Using LDA in GPAW, runs at several settings of biaxial strain in the (0001) plane are made until the density of Ru (hcp) lies within 0.03 g/cm³ of 12.74 g/cm³. Runs can be done only at -1.6, -0.8, 0, +0.8 and +1.6 %.

At 0 %, the first run gives 12.88 g/cm³. Known from physics: stretching a crystal usually lowers its density. With the current value too high, the search moves to +1.6 % and obtains 12.59 g/cm³. Drawing a straight line through the last two results puts the target at about +0.77 %, so +0.8 % is run next and gives 12.73 g/cm³. Since this lies within the tolerance of the target value, no further runs are needed.